Picking a crystal with a given elastic constant C44 from crystals of space group P4/mmm that contain gold

Using PET-OMat-S in UPET 0.3.1, we calculate the elastic constant C44 of 12 crystals of space group P4/mmm that contain gold one by one until one comes within 2.00 GPa of 21.24 GPa.

Here is the volume per atom of each candidate, taken from earlier calculations.

| candidate | volume per atom (Å³) |
|---|---|
| CsKAu2 | 36.588 |
| In4AgAu | 25.221 |
| Mn2AlAu | 15.038 |
| Mg6AuPd | 19.000 |
| Cs2LuAuI6 | 46.889 |
| Zn2AuRe | 15.288 |
| NiAg2Au4Pt | 16.750 |
| AgAu2Sn | 19.832 |
| MnZn2Au | 14.925 |
| Zn2CrAu | 15.366 |
| CsNaAu2 | 31.109 |
| CsRbAu2 | 39.280 |

In earlier results for crystals of space group P4/mmm that contain gold, the crystals with a lower elastic constant C44 were mostly the ones with a larger volume per atom, so we use the volume per atom to guide the search.

Starting with Zn2AuRe, we get 38.11 GPa.

The result is above the target, so we move to a larger volume per atom and try In4AgAu, at 25.221 Å³. It gives 20.04 GPa.

This is close enough to the target of 21.24 GPa, so the search ends with this crystal after two runs.